Picking one of the crystals that contain phosphorus by its minimum direct gap

The task is to find which of 14 crystals that contain phosphorus has a minimum direct gap of 5.7 eV, within 0.2 eV. The minimum direct gap is calculated one candidate at a time with HSE06@PBE in GPAW 26.7.0. The structures were not relaxed with the same method. That step had been done with PBEsol beforehand.

Before starting, we already had the mean atomic mass for all candidates, given in the following table.

```
candidate  structure  mean atomic mass (u)
Al2GaP2N        Imm2                  33.3
Ca3BiPO8         R3m                  37.6
AlIn2SbP2       Imm2                  73.4
Ga8AsP7           Cm                  53.1
AlGaTlP3        Imm2                  65.7
B4SbAs2P       P-42m                  43.2
In2AsP         F-43m                  83.9
BaMg2P2        P-3m1                  49.6
Al5AsP4         Imm2                  33.4
In2AsP            Cm                  83.9
LuPO4       I4_1/amd                  45.0
Al5As3P2        Imm2                  42.2
GaPN2O            Cm                  28.9
AlGa2BP4        P3m1                  37.6
```

A helpful pattern from earlier work on crystals that contain phosphorus is that those with a higher mean atomic mass mostly have a smaller minimum direct gap. We can use that to decide which candidate to try.

For the first run I took BaMg2P2, and the result is 2.5 eV.

That is too low, so the next candidate should have a lower mean atomic mass: Al2GaP2N, with a mean atomic mass of 33.3 u. It gives 1.6 eV.

The rule of thumb did not hold for Al2GaP2N, whose value moved away from the target. The mean atomic mass is only part of the picture, and the search goes on. Since the value falls short, the next candidate is GaPN2O, whose mean atomic mass of 28.9 u is lower. The result is 5.6 eV.

This is close enough to the target of 5.7 eV, so the search ends here, after three runs.